Searching crystals that contain calcium for a target mean nearest-neighbour distance

The aim is to find, among 9 crystals that contain calcium, one with a mean nearest-neighbour distance of 2.587 Å (tolerance 0.030 Å). Candidates are calculated one by one using rev-vdW-DF2 in VASP.

Known values of mean atomic mass for all candidates:

| candidate | structure | mean atomic mass (u) |
|---|---|---|
| CaSn2PbI4F4 | P4mm | 89.0 |
| CaH2O2 | P-3m1 | 14.8 |
| Ca2SnPBr3 | P4/mmm | 67.1 |
| CaSnO2 | P4mm | 47.7 |
| Ca2BrN | R-3m | 43.5 |
| Ca2TaBiO6 | Pmm2 | 56.6 |
| CaGe2 | I4/mmm | 61.8 |
| Ca2Zr2Te3Se3 | Amm2 | 88.2 |
| CaGeCl4 | P4/nmm | 42.4 |

Among crystals that contain calcium, a higher mean atomic mass has mostly gone with a larger mean nearest-neighbour distance in earlier results. The search used this as a guide. Ca2SnPBr3 is calculated first and gives 2.925 Å. Too high. Moving to a lower mean atomic mass, the search takes CaSnO2, at 47.7 u, which returns 2.216 Å. On a linear estimate the target corresponds to a mean atomic mass of about 57.9 u. Among those left, Ca2TaBiO6 lies closest with 56.6 u. Its result is 2.060 Å. The rule of thumb fails for Ca2TaBiO6: its result is further from the target than before. Mean atomic mass therefore cannot be the only factor, and the search continues. As the result falls short of the target, the next candidate has a higher mean atomic mass. CaGe2 (61.8 u) yields 2.580 Å. The search ends with this crystal, whose result is within the tolerance.